Biaxial strain in the (001) plane needed for a chosen in-plane stress in ScNi (CsCl type)

Goal: find the biaxial strain in the (001) plane that gives ScNi (CsCl type) an in-plane stress of 5.94 GPa, to within 0.60 GPa. Each run is a MACE-MPA-0 calculation in MACE. The available settings are -3, -1.5, +1.5 and +3 %. No other settings can be run.

The first run, at −1.5 %, gives −2.99 GPa. Because more stretching needs more tensile stress, a result that is too low calls for a move toward +3 %. That run gives 5.73 GPa. That is close enough to 5.94 GPa. The search stops after two runs.